This search looks for the biaxial strain in the (10-10) plane at which LiTaO3 (R3c) has a band gap of 6.428 eV, within 0.005 eV. Each run uses SCAN0 in VASP. The input structures had been relaxed with r2SCAN. Runs are available only at -1.6, -0.8, 0, +0.8 and +1.6 %.

The first run, at 0 %, gives 6.419 eV.

This is below the target. A second run at −0.8 % is needed to see the trend. It gives 6.431 eV.

No further runs are needed. The tolerance is met.